Using G0W0@PBE in ABINIT 10.8.3, we look for the pressure at which HgSe (P3_221) reaches a minimum direct gap of 1.28 eV, allowing 0.01 eV either way. These calculations start from structures that had already been relaxed with r2SCAN+D3(BJ). The available settings are 0, 0.5, 1 and 2 GPa, and no others can be run.

The first result, at 0 GPa, is 1.45 eV. The first run already used the setting at one end of the range, and the result came out too high. That leaves only the settings on one side, so the next run uses 1 GPa, which gives 1.28 eV. This falls inside the tolerance, so the search is finished.